### Screening of elemental crystals by Fermi velocity

Which of 11 elemental crystals has a Fermi velocity of 3.4 ×10⁵ m/s, within 0.5 ×10⁵ m/s? The Fermi velocity is calculated with PBE+D3(BJ) in CP2K for one candidate at a time.

Earlier calculations give the mean nearest-neighbour distance of each candidate, listed in the following table.

```
candidate  structure  mean nearest-neighbour distance (Å)
Al               fcc                                 2.81
Cs               bcc                                 5.33
Ca               bcc                                 3.79
Ba               bcc                                 4.31
As             Pm-3m                                 2.70
Ag               hcp                                 2.88
Cu               hcp                                 2.53
Sn            I4/mmm                                 3.30
Te             Pm-3m                                 3.17
Mg               hcp                                 3.14
Au               hcp                                 2.89
```

For elemental crystals, earlier results indicate that the mean nearest-neighbour distance and the Fermi velocity mostly move in opposite directions: a larger mean nearest-neighbour distance tends to accompany a smaller value of Fermi velocity. The choice of candidates follows this. Starting with Ag, the Fermi velocity is found to be 12.9 ×10⁵ m/s. The result lies above the target. The search therefore moves to Ba, whose mean nearest-neighbour distance is larger at 4.31 Å, and obtains 3.5 ×10⁵ m/s. This crystal matches the target 3.4 ×10⁵ m/s, so the search stops here after two runs.